### Searching crystals of space group Cmcm for a target maximum zone-centre phonon frequency without LO shift

The task is to find, among 10 crystals of space group Cmcm, one with a maximum zone-centre phonon frequency without LO shift of 328.03 cm⁻¹ ± 30.00 cm⁻¹. Candidates are calculated one by one with MACE-MPA-0 in MACE. The mean atomic mass of each candidate is already known:

```
candidate  mean atomic mass (u)
BaZr2PbO6                  62.3
Na2TeO4                    33.9
HfVH3                      46.5
RbClO4                     30.8
SrCuSeO                    61.5
CsAgO                      85.6
Ti2Ta                      92.2
CaSeO4                     30.5
VNiO3                      31.5
NaMgPO3                    21.0
```

Among crystals of space group Cmcm, those with a higher mean atomic mass mostly have a lower maximum zone-centre phonon frequency without LO shift. Earlier results show this. The search uses it.

1. The first candidate is CaSeO4. Its maximum zone-centre phonon frequency without LO shift comes out at 838.95 cm⁻¹.
2. The value is too high. So the next pick is BaZr2PbO6, whose mean atomic mass is higher, at 62.3 u. It gives 733.95 cm⁻¹.
3. Since this exceeds the target, the search moves to a higher mean atomic mass. Ti2Ta has 92.2 u and gives 178.42 cm⁻¹.
4. By a straight line through the last two results, the target lies near a mean atomic mass of 84.1 u. CsAgO comes closest among the rest (85.6 u) and gives 488.67 cm⁻¹.

Nothing was found in four runs. By the search rule and the results so far, the mean atomic mass of the wanted crystal lies between 85.6 u and 92.2 u. No candidate left to try falls there. The closest was Ti2Ta's, 178.42 cm⁻¹.